The question addressed here was at which pressure the minimum direct gap of NaTaO3 (cubic perovskite) would equal 3.28 eV to within 0.01 eV. It was answered with PBE calculations in CP2K. Prior to these calculations, the structures were relaxed with LDA. The grid of settings comprised 0, 4, 8 and 16 GPa only.

The first run, at 16 GPa, gave 3.40 eV. Since the result from the extreme setting used first was too high, all remaining candidates lay on one side of it. The run with 8 GPa followed and yielded 3.35 eV. The straight line through the previous two runs crossed the target at about -3.2 GPa. At 0 GPa, the setting nearest to this, the value was 3.28 eV. This agreed with the target of 3.28 eV within the tolerance, and no more runs were needed after three runs.